Tuning the mean nearest-neighbour distance of Pt2SiGe (Pmc2_1) by shear strain between [100] and [001]

This entry determines, by PBE calculations in VASP, the shear strain between [100] and [001] at which Pt2SiGe (Pmc2_1) attains a mean nearest-neighbour distance of 2.4414 Å within 0.0007 Å. I can only run calculations at the following settings: 0, +1.5, +3 and +4.5 %.

The first run, at 0 %, gives 2.4494 Å. The first run used a setting at one end of the available range, and its result was too high. Only the settings on one side of it are left, so I run +3 % next. It gives 2.4434 Å. A linear estimate from the last two runs puts the target near +4.0 %. I run at +4.5 %, the closest available setting, and get 2.4400 Å. The target of 2.4414 Å lies between the results for +3 % and +4.5 %, which are neighbouring settings, but neither result is within the tolerance. The closest is +4.5 %, with 2.4400 Å. A straight line between the two results reaches the target at about +3.9 %.